The question is which of 12 crystals of space group P3m1 that contain sulfur has a density of 7.1 g/cm³, within 0.1 g/cm³. I calculated the density with CHGNet 0.3.0+D3(BJ) in the chgnet package, one candidate at a time.

The table lists the mean atomic mass of each candidate, which was known beforehand:

| candidate | mean atomic mass (u) |
|---|---|
| ZnHgSeS | 94.25 |
| HfSeS | 96.51 |
| Ga4Se3S | 68.48 |
| Ga2In6Se5S3 | 82.46 |
| ZnCdSeS | 72.21 |
| W3MoSe6S2 | 98.78 |
| SiSeS | 46.37 |
| W2Se3S | 106.11 |
| W2Mo2Se3S5 | 79.73 |
| GeSeS | 61.22 |
| ZrSnSe3S | 79.82 |
| WMoSe3S | 91.46 |

Among crystals of space group P3m1 that contain sulfur, the earlier data show mean atomic mass and density mostly rising together: a higher mean atomic mass usually means a higher density. The choice of candidates follows that.

1. SiSeS comes first, at 4.0 g/cm³.
2. Too low means going to a higher mean atomic mass. For W2Mo2Se3S5 (mean atomic mass 79.73 u) the result is 7.2 g/cm³.

It's within the tolerance, so this is the one. Total: two runs.